Target: a band gap of 0.940 eV ± 0.006 eV for In2CdSe4 (I-4). Setting varied: biaxial strain in the (100) plane. Method: PBE, run in Quantum ESPRESSO 7.5. Runs are possible only at the following settings: 0, +1.2, +2.4 and +3.6 %.

The search starts at +3.6 %, which gives 0.828 eV. An extreme setting was tried first, and its value is too low. The search therefore moves to the remaining side, starting with +2.4 %, which yields 0.865 eV. By a straight line through the last two points, the target lies at about 0.0 %. 0 % is nearest and gives 0.942 eV. The result is close enough to 0.940 eV, and the search is complete after three runs.